### Hf3GeO8 (P-43m): the biaxial strain in the (111) plane for a given in-plane stress

The task is to find the biaxial strain in the (111) plane at which Hf3GeO8 (P-43m) has an in-plane stress of −6.45 GPa, within 0.60 GPa. The calculations use PBE in VASP 6.6.1. The available settings are limited to -2, -1, +1 and +2 %.

The first run is at +2 % and gives 5.66 GPa. So far the value is too high. It is known that more stretching needs more tensile stress. This points to −1 % as the next setting. The result is −3.26 GPa. A straight line through the last two runs reaches the target near −2.1 %. The nearest available setting is −2 %, which gives −6.54 GPa. This is within the tolerance of the target. The search ends with three runs in total.